For AlGa2P3 (P3m1), the strain along [1-100] under uniaxial stress yielding a mean nearest-neighbour distance of 2.3620 Å to within 0.0007 Å is sought. PBEsol calculations with ABINIT are used for this purpose. The search was confined to the discrete settings -2.4, -1.2, 0, +1.2 and +2.4 %.

At 0 %, a value of 2.3598 Å is obtained.

The value obtained so far was too low. Since stretching a crystal usually moves its atoms apart, the search was moved to +1.2 %, where 2.3621 Å was obtained. With this value, the target of 2.3620 Å is reached within the tolerance after two runs, and the search was stopped.